Our aim is to find the pressure at which NaBr2F (P4/mmm) has a minimum direct gap of 2.47 eV, within 0.01 eV. To this end we carry out a series of PBEsol0 calculations in VASP 6.6.1. The starting point for these calculations was a set of structures already relaxed with LDA. In answering this, we are restricted to the settings at which a run can be made, namely 0, 0.5, 1 and 1.5 GPa.

At 0 GPa, the first calculation gives a value of 2.53 eV. A value that is too high at an end of the range tells us which way to go, since settings exist on one side only. The next step is 1 GPa, and this run gives 2.42 eV. Fitting a straight line to the last two points, we expect the target at about 0.55 GPa, so the next run is at 0.5 GPa, the nearest available setting. It yields 2.47 eV. The result therefore lies close enough to the target of 2.47 eV, and we stop after three runs.